A search for a target minimum direct gap of NaCoO2 (R-3m) by adjusting the pressure

The question here is which pressure brings the minimum direct gap of NaCoO2 (R-3m) to 0.956 eV within 0.008 eV. It is answered with PBE calculations in SIESTA 5.4.2. At settings other than 0, 5, 10, 15 and 20 GPa, no runs could be done.

The first run, at 20 GPa, gives 1.012 eV.

With the first run at the limit of the range and its value too high, only the settings on the far side were left to try. 10 GPa came next and gave 0.933 eV.

The last two runs give a linear estimate of about 12.9 GPa. The nearest setting to this is 15 GPa, where the result is 0.974 eV.

The neighbouring settings 10 GPa and 15 GPa gave results on either side of 0.956 eV, but neither came within the tolerance. The closer of the two was 15 GPa, with 0.974 eV. A straight line between the two results reaches 0.956 eV at about 12.8 GPa.